## Which share of B replaced by Al gives BP (zinc blende) the required mean nearest-neighbour distance

The task is to find the share of B replaced by Al at which the mean nearest-neighbour distance of BP (zinc blende) reaches 1.9678 Å, within 0.0200 Å. PBEsol+D3 calculations in SIESTA provide the answer. The available runs cover 0, 25, 50, 75 and 100 % and no settings in between.

Starting at 100 %, the result is 2.3675 Å. The search opens at the extreme end of the range, and the result there is too high. That leaves settings on one side only. We run 50 % next and obtain 2.1143 Å. A straight line through the last two runs reaches the target at about 21 %. The nearest available setting is 25 %, which gives 2.0553 Å. The direction is right and the step too small. A run further on, at 0 %, yields 1.9636 Å. This is close enough to 1.9678 Å to meet the tolerance, so no further runs follow.

All runs described so far appear in the table below in the order they were made.

```
share replaced (%)  mean nearest-neighbour distance (Å)
100                                              2.3675
50                                               2.1143
25                                               2.0553
0                                                1.9636
```